# Target density among crystals that contain vanadium

Target: density of 6.03 g/cm³ (tolerance 0.20 g/cm³). Candidates: 13 crystals that contain vanadium. Method: r2SCAN+D3(BJ), VASP 6.6.1, one candidate per run.

Mean atomic mass is already known for each candidate:

| candidate | structure | mean atomic mass (u) |
|---|---|---|
| VW3Te4S4 | Pm | 103.43 |
| NbVWS8 | Cm | 53.11 |
| VMo3Te4S4 | Pm | 81.45 |
| Ta2VMoS8 | Pmm2 | 63.77 |
| VWS4 | Cm | 60.50 |
| VMo3Te5S3 | Pm | 89.41 |
| V2WSe4S2 | P3m1 | 73.97 |
| VSbS4 | P2/m | 50.16 |
| VSnSe2S2 | Pm | 65.29 |
| VTe4 | C2/c | 112.27 |
| VO4 | C2/c | 22.99 |
| VMo3Te8 | Pm | 113.30 |
| VReTe2S2 | P-6m2 | 92.75 |

Trend used for selection, valid for crystals that contain vanadium: a higher mean atomic mass usually goes with a higher density, according to earlier results. Candidate 1: VSnSe2S2, result 4.92 g/cm³. The result falls short of the target. The next choice, VMo3Te5S3, has a higher mean atomic mass of 89.41 u and gives 6.63 g/cm³. Fitting a straight line to the last two points gives a mean atomic mass of about 80.95 u. VMo3Te4S4, at 81.45 u, is the nearest match left. It yields 6.33 g/cm³. A straight line through the last two results puts the target at a mean atomic mass of about 73.49 u. Of the candidates left, V2WSe4S2 comes nearest, at 73.97 u, and it gives 6.14 g/cm³. This is the crystal being searched for, and the search ends.